Calculations with LDA in SIESTA are carried out at several settings of pressure in order to determine where the band gap of MgZn3O4 (Cm) reaches 1.589 eV, within 0.006 eV. Runs can be carried out at 0, 2.5, 5 and 7.5 GPa only.

An initial calculation at 0 GPa yields 1.546 eV. With the first run placed at the limit of the range and its value below the target, the choice of direction is fixed. The workflow proceeds to 5 GPa, for which the result is 1.626 eV. From the last two points, a linear estimate puts the target at roughly 2.7 GPa. Using 2.5 GPa, the nearest available setting, the calculation gives 1.587 eV. This value agrees with the target of 1.589 eV within the tolerance, so no further run is required.

All runs discussed in this section are collected in the following table, ordered as they were made.

```json
[
  {"pressure (GPa)": 0, "band gap (eV)": 1.546},
  {"pressure (GPa)": 5, "band gap (eV)": 1.626},
  {"pressure (GPa)": 2.5, "band gap (eV)": 1.587}
]
```